The share of S replaced by Te at which the formation energy of Ga2SeS2 (Cc) comes to −0.6274 eV/atom, within 0.0100 eV/atom, is sought. Calculations were performed with PBEsol in VASP. No settings other than 0, 25, 50, 75 and 100 % were considered in the calculations.

At 25 %, the first run yields −0.5417 eV/atom.

The value is too high. Since one run does not show which way to go, a second run is made at 0 %. It gives −0.6327 eV/atom.

The target −0.6274 eV/atom is thereby reached within the tolerance, and no further runs were made.

An interpolation between the runs gives about 1.5 % for exactly −0.6274 eV/atom.